A search was made for the biaxial strain in its plane at which the mean nearest-neighbour distance of Sb2Te2Se (single layer) equals 3.0582 Å to within 0.0030 Å, using PBE as implemented in the unnamed plane-wave code. Calculations are available only at 0, +1.2, +2.4 and +4.8 %, so the search is confined to these settings.

The search begins at 0 %, where the value is 3.0072 Å.

Because stretching a crystal usually moves its atoms apart, a result that is too low points to the side of the range where +2.4 % lies, and the run at that setting gave 3.0318 Å.

From the last two runs, a linear estimate puts the target at roughly +5.0 %. The closest setting that can be used is +4.8 %, where the value is 3.0575 Å.

This lies within the tolerance, and the search ended there.